# Setting the band gap of HfSe2 (CdI2 type) by adjusting the number of layers

The task is to find the number of layers at which HfSe2 (CdI2 type) has a band gap of 0.573 eV, to within 0.008 eV. The band gap is calculated with PBE in CP2K 2026.2. Before these calculations, the structures had been relaxed with PBE+D3(BJ). Calculations can only be carried out at the following settings: 1, 2, 3 and 4 layers.

A first run is made at 3 layers, and it gives 0.432 eV. The value is below the target. With only one run, the direction is not yet known, so we try 4 layers as well and obtain 0.409 eV. The last step went the wrong way, so the next run is at 2 layers, on the other side. It gives 0.477 eV. We are moving the right way but have not arrived yet, so we continue to 1 layer. The result is 0.576 eV. Since this value lies within the tolerance, no further run is needed.